**ScB2 (P6/mmm): strain along [11-20] under uniaxial stress required for a given volume per atom**

The question was at which strain along [11-20] under uniaxial stress the volume per atom of ScB2 (P6/mmm) would be 9.81 Å³, with a tolerance of 0.02 Å³. It was answered by runs with PBEsol in VASP. Calculations could be carried out only at -1, 0, +1 and +2 %.

Starting at +1 %, the calculation returned 9.93 Å³.

The value so far was too high. Since stretching a crystal usually gives it more volume, the next run used 0 %, which gave 9.86 Å³.

A straight line through the last two runs reached the target at about -0.7 %. The nearest available setting, -1 %, gave 9.78 Å³.

No setting met the tolerance. The target of 9.81 Å³ fell between the results for the neighbouring settings -1 % and 0 %, yet both missed it. -1 % came closest, at 9.78 Å³. Linear interpolation between the two placed the target at about -0.6 %.